The task is to find the share of In replaced by Al at which InAs (zinc blende) has a Young's modulus of 66.37 GPa, to within 2.00 GPa. The calculations use PBEsol in VASP 6.6.1. Only the following settings are available for runs: 0, 25, 50, 75 and 100 %.

Starting at 25 %, we find 75.62 GPa. The value is above the target. With only one run we do not yet know the direction, so we try 75 % and obtain 90.87 GPa.

The last step went the wrong way, so we try 0 %, on the other side. This gives 67.19 GPa. This result is close enough to the target of 66.37 GPa, and we stop here after three runs.